The question is which of 10 sheets that contain indium has an in-plane Young's modulus of 54.15 N/m to within 0.90 N/m. The in-plane Young's modulus is obtained candidate by candidate from PBE calculations in the unnamed plane-wave code. From earlier calculations, the mean nearest-neighbour distance of each candidate is already known, and the values are listed below.

```
candidate     mean nearest-neighbour distance (Å)
In4Te2SeS                                    2.69
GaInTe3                                      2.75
InBiTe2Se                                    2.92
GaInS3                                       2.38
AlInTe2                                      2.74
Ga2In2Te2SeS                                 2.55
Ga3InTe2SeS                                  2.53
In2Te3                                       2.96
GaInSe3                                      2.52
In2TeSe                                      2.78
```

To decide which candidate to try, we rely on earlier results for sheets that contain indium, in which those with a larger mean nearest-neighbour distance mostly have a lower in-plane Young's modulus.

For the first candidate, In2TeSe, the calculation gives 41.45 N/m. As this falls short, the next choice is Ga2In2Te2SeS, whose mean nearest-neighbour distance of 2.55 Å is smaller, and its result is 49.51 N/m. Taking the last two results as points on a straight line places the target at a mean nearest-neighbour distance near 2.42 Å. With 2.38 Å, GaInS3 is the nearest remaining candidate. It gives 80.61 N/m. The linear estimate from the last two results is a mean nearest-neighbour distance of roughly 2.52 Å. Among those left, GaInSe3, at 2.52 Å, is nearest, and its calculation gives 66.05 N/m. The result is too high, so we pick Ga3InTe2SeS, which has a larger mean nearest-neighbour distance of 2.53 Å. Its calculation gives 53.62 N/m. With 53.62 N/m, Ga3InTe2SeS meets the target of 54.15 N/m, and the search ends after five runs.